**Finding the share of Si replaced by Al that gives NiRuSi2 (Pmn2_1) a chosen lattice parameter b**

This section describes a search: at which share of Si replaced by Al does the lattice parameter b of NiRuSi2 (Pmn2_1) come to 5.673 Å, within 0.007 Å? The calculations were done with SevenNet-0, using SevenNet. Only the settings 0, 6.25, 12.5 and 25 % can be computed, and the search is restricted to these values.

At 6.25 %, the first calculation gives 5.571 Å. Since the result is too low and the direction is not yet known, a second run follows at 12.5 %, giving 5.601 Å. A linear estimate from the last two runs puts the target near 27.5 %. We run at 25 %, the closest setting available, and get 5.671 Å. Since this is within the tolerance, we stop here.